This section searches 8 films with (100) faces that contain oxygen for an electron affinity of 6.33 eV, with a tolerance of 0.10 eV. We compute the electron affinity of one candidate after another with revPBE in GPAW 26.7.0. Before these calculations, we relax the crystal structures with PBE.

The starting point is the band gap of each candidate, which earlier calculations supply as follows.

\begin{tabular}{lrrr}
\hline
candidate & crystal structure & film & band gap (eV) \\
\hline
TiO2(100) & Pbcn & 6.9 Å & 2.56 \\
HfO2(100) & P4\_2/nmc & 3.6 Å & 3.95 \\
SiGeO4(100) & P-42\_1m & 8.7 Å & 2.84 \\
ZrO2(100) & P4\_2/nmc & 7.2 Å & 3.56 \\
Al2O3(100) & C2/m & 17.4 Å & 4.33 \\
YClO(100) & P4/nmm & 9.8 Å & 4.25 \\
MgSiO3(100) & C2/m & 18.8 Å & 4.51 \\
GeO2(100) & rutile & 11.2 Å & 1.86 \\
\hline
\end{tabular}

The choice of the next candidate follows a trend seen in earlier results for films with (100) faces that contain oxygen: a larger band gap mostly comes with a smaller electron affinity.

The first candidate is TiO2(100), and its electron affinity comes out as 5.11 eV. We are below the target and move to GeO2(100), whose band gap of 1.86 eV is smaller. This gives 6.30 eV. The crystal therefore satisfies the condition, and the search stops here.